The task is to find the biaxial strain in the (100) plane at which CoNiPt2 (Pmmm) has a density of 15.8 g/cm³, within 0.1 g/cm³, using PBEsol in VASP. Calculations are available only at the following settings: -1.5, 0, +1.5 and +3 %.

Starting at +1.5 %, the value comes out as 16.0 g/cm³.

It is known that stretching a crystal usually lowers its density. As the value is too high, the search moves to +3 % and obtains 15.7 g/cm³. The result meets the target of 15.8 g/cm³ within the tolerance, so no further run is needed. The search took two runs.